Goal: find the biaxial strain in the (001) plane at which AlCl3 (C2/m) has a maximum zone-centre phonon frequency without LO shift of 434.70 cm⁻¹, give or take 1.00 cm⁻¹. Method: PBE+D3(BJ) in VASP. The runs are limited to the following settings: -2, -1, 0, +1 and +2 %.

The first calculation, at 0 %, gives 441.47 cm⁻¹. Above target. To see which way to go, the next run is at +1 %, with 434.50 cm⁻¹. Good enough. The search ends here, after two runs in total.